The aim was a band gap of 1.976 eV for HfSe2 (CdI2 type), to within 0.010 eV, by adjusting the number of layers. The calculations used PBE0@PBE in GPAW. These values refer to structures relaxed beforehand with PBE+D3(BJ). No settings other than 1, 2, 3 and 4 layers can be used for the runs.

At 4 layers, the calculation gives 1.775 eV. An extreme setting was used first, and the value it produced is too low. The remaining options are all on one side, so the next run is at 3 layers, with the result 1.803 eV. The last step went the right way but not far enough, so the next run was at 1 layer, further on. It gave 1.972 eV. That is close enough to the target of 1.976 eV, and the search concludes after three runs.

The table that follows lists each of the runs described above, in the order in which they were carried out.

| layers | band gap (eV) |
|---|---|
| 4 | 1.775 |
| 3 | 1.803 |
| 1 | 1.972 |